Band gap of crystals of space group Pmm2 that contain phosphorus: selection of a candidate

Which of 10 crystals of space group Pmm2 that contain phosphorus has a band gap of 0.37 eV, within 0.05 eV? Candidates are calculated one at a time with LDA in GPAW.

From earlier calculations, the mean nearest-neighbour distance of each candidate is known. The values are given in the following table.

| candidate | mean nearest-neighbour distance (Å) |
|---|---|
| GaInSbP | 2.4981 |
| Al3InAsP3 | 2.3912 |
| GaInAsP | 2.4354 |
| AlInSbP | 2.4971 |
| SrPbPI | 2.8410 |
| In4SbAs2P | 2.5854 |
| Al4As3P | 2.4000 |
| Al4SbP3 | 2.3905 |
| In4As3P | 2.5642 |
| GaBiSbP | 2.5983 |

Among crystals of space group Pmm2 that contain phosphorus, a larger mean nearest-neighbour distance has mostly gone together with a smaller band gap in earlier results, and the choice was made accordingly. For the first candidate, Al3InAsP3, the result is 1.24 eV. Too high a value calls for a larger mean nearest-neighbour distance. The next candidate, In4SbAs2P with 2.5854 Å, gives 0.00 eV. A straight line through the last two results puts the target at a mean nearest-neighbour distance of about 2.5275 Å. Of the candidates left, GaInSbP comes nearest, with 2.4981 Å, and it gives 0.00 eV. Too low a value calls for a smaller mean nearest-neighbour distance. The next candidate, Al4As3P with 2.4000 Å, gives 1.18 eV. From the last two results, a linear estimate gives roughly 2.4673 Å for the mean nearest-neighbour distance. The candidate left that comes nearest is AlInSbP (2.4971 Å). It gives 0.35 eV. The result matches the target of 0.37 eV, so this is the crystal sought. The search took five runs.